## Search for a target formation energy among crystals that contain hafnium

We sought the crystal among 10 crystals that contain hafnium whose formation energy is -1.545 eV/atom, within 0.090 eV/atom. The formation energy was calculated for one candidate at a time with PBEsol in Quantum ESPRESSO.

For all candidates, the mean atomic mass is known in advance, as listed below.

| candidate | structure | mean atomic mass (u) |
|---|---|---|
| Zr3Hf2TiN4 | Cm | 73.45 |
| NaHfCuN2 | P-4m2 | 58.61 |
| HfCrSb2 | P-3m1 | 118.50 |
| Hf6AlSiC4 | P-6m2 | 97.84 |
| BaMgZrHfO6 | Pmmm | 52.73 |
| Hf3VN4 | P4/mmm | 80.31 |
| Hf2TiWC4 | C2/m | 79.59 |
| HfTiO4 | C2/m | 48.39 |
| ZrHfTi2N4 | Pmm2 | 52.68 |
| SrCaHfRuO6 | I-4 | 50.33 |

In earlier results for crystals that contain hafnium, crystals whose mean atomic mass is higher mostly have a higher formation energy. We rely on this trend when selecting candidates.

1. The first calculation, for SrCaHfRuO6, gave -2.661 eV/atom.
2. The value was too low. The next candidate, Hf2TiWC4, has a higher mean atomic mass of 79.59 u, and it gave -0.775 eV/atom.
3. The last two results define a straight line that reaches the target at a mean atomic mass of about 67.64 u. The nearest remaining candidate, Zr3Hf2TiN4 with 73.45 u, gave -1.542 eV/atom.

It is therefore the crystal that was looked for. The search required three runs.